## Screening films that contain hafnium by work function

The question was which of 9 films that contain hafnium reaches a work function of 4.078 eV within 0.040 eV, and we answered it by calculating one candidate at a time with PBEsol in VASP 6.6.1.

From earlier calculations, the candidates have the following values of mean nearest-neighbour distance.

| candidate | crystal structure | film | mean nearest-neighbour distance (Å) |
|---|---|---|---|
| HfNiSi(110) | – | 10 Å, Hf at the surface | 2.40 |
| HfAl3(111) | Cu3Au type | 16.4 Å | 2.83 |
| HfIn(010) | Pnma | 6.1 Å | 2.90 |
| HfAl2(10-10) | P6_3/mmc | 9.0 Å | 2.70 |
| HfTi2CN2(010) | Immm | 8.8 Å | 2.10 |
| HfReSi(10-10) | P-62m | 6.0 Å | 2.54 |
| HfOs(110) | CsCl type | 4.6 Å | 2.65 |
| HfTaNbC3(010) | Imm2 | 4.5 Å | 2.16 |
| HfTa2C3(010) | Immm | 6.7 Å | 2.18 |

In earlier results for films that contain hafnium, the work function was mostly larger where the mean nearest-neighbour distance was larger. The search uses this as a guide. The first candidate is HfReSi(10-10), whose work function comes out as 4.247 eV. Since the result is too high, we chose HfNiSi(110), whose mean nearest-neighbour distance is smaller at 2.40 Å, and obtained 4.084 eV. With this the target of 4.078 eV is met within the tolerance, and this crystal is the answer.